Tuning the Fermi velocity of Au (hcp) by biaxial strain in the (11-20) plane

The biaxial strain in the (11-20) plane that brings the Fermi velocity of Au (hcp) to 11.375 ×10⁵ m/s ± 0.020 ×10⁵ m/s is sought, using PBEsol+SOC in GPAW 26.7.0. All structures had been relaxed with PBE before these calculations. The available settings are limited to -1.6, -0.8, 0, +0.8 and +1.6 %. No other values can be run.

The search begins at 0 %, with a result of 11.202 ×10⁵ m/s. The first value was too low. A run at +1.6 %, made to find the direction, gives 11.504 ×10⁵ m/s. The last two runs, joined by a straight line, meet the target at roughly +0.92 %. The next run is at +0.8 %: 11.378 ×10⁵ m/s. This is close enough to 11.375 ×10⁵ m/s. The search is complete.